Among 10 crystals that contain indium, which one has a formation energy of −0.41 eV/atom, within 0.02 eV/atom? PBE calculations in the unnamed code are run for one candidate at a time. Earlier calculations give the mean nearest-neighbour distance of each candidate:

| candidate | structure | mean nearest-neighbour distance (Å) |
|---|---|---|
| In4Ni6CuPd | Pmm2 | 2.53 |
| In3SbP2 | I-4m2 | 2.65 |
| Al3Ga2InN6 | Cm | 1.94 |
| In7As6P | R3m | 2.66 |
| Zr3HfIn6Au6 | I-42m | 3.04 |
| Al2GaIn2P5 | Pm | 2.42 |
| GaInP2 | Amm2 | 2.44 |
| Ga5InAs3P3 | P31m | 2.44 |
| InCu6Sn | Pmm2 | 2.59 |
| In2Ni3Cu | P-6m2 | 2.55 |

In earlier data on crystals that contain indium, candidates whose mean nearest-neighbour distance is larger mostly also have a formation energy that is higher. The next pick relies on this. Run 1 is In7As6P. Its formation energy comes out as −0.24 eV/atom. This is too high. The next candidate is In4Ni6CuPd, whose mean nearest-neighbour distance is smaller, at 2.53 Å. It gives −0.03 eV/atom. For In4Ni6CuPd, the value moved the wrong way. The mean nearest-neighbour distance is not the only factor. The search goes on. Since the value is too high, the next candidate should have a smaller mean nearest-neighbour distance. I take Al3Ga2InN6 (1.94 Å), which yields −0.77 eV/atom. The result is below the target. Al2GaIn2P5 has a larger mean nearest-neighbour distance (2.42 Å) and is tried next. It gives −0.42 eV/atom. This crystal meets the target. Done.